At which biaxial strain in the (001) plane does the band gap of ZrTiO4 (I-4m2) come to 2.315 eV, within 0.010 eV? This was answered with LDA calculations in VASP. Runs were possible only at -1, 0, +1 and +2 %.

Run 1 was made at 0 % and gave 2.219 eV.

The value was below the target. With a single run the direction was unknown, so a second run followed at +2 %, giving 2.049 eV.

A linear estimate from the last two runs put the target near -1.1 %. The run at -1 %, the closest setting available, gave 2.321 eV.

That met the target of 2.315 eV within the tolerance, which closed the search.

All runs described above are listed below in the order in which they were made.

| strain (%) | band gap (eV) |
|---|---|
| 0 | 2.219 |
| 2 | 2.049 |
| -1 | 2.321 |